Target: a minimum direct gap of 1.017 eV, within 0.020 eV. Candidates: 11 crystals that contain tungsten. Method: LDA in VASP 6.6.1, one candidate at a time. The crystal structures were relaxed with PBE+D3(BJ) before these calculations.

Candidates and their known mean atomic mass:

| candidate | mean atomic mass (u) |
|---|---|
| WMoTe2S2 (Cm) | 100 |
| W4Te3Se5 (P3m1) | 126 |
| WMo3S8 (Pmm2) | 61 |
| WMoTe4 (Cm) | 132 |
| WMoSeS3 (P3m1) | 76 |
| WTeSe (C2/m) | 130 |
| W2SeS3 (P2/m) | 90 |
| WMoS4 (C2/m) | 68 |
| WMoSe4 (P-6m2) | 99 |
| WMoSe4 (Pmma) | 99 |
| W3Se2S4 (Cm) | 93 |

For crystals that contain tungsten, earlier results link the two properties. Those with a higher mean atomic mass mostly have a smaller minimum direct gap. The next candidate is chosen on this basis.

We start with W3Se2S4. It gives 1.453 eV.

The result is above the target. Next is WTeSe, whose mean atomic mass is higher, at 130 u. It gives 1.018 eV.

This crystal meets the target of 1.017 eV. The search ends here.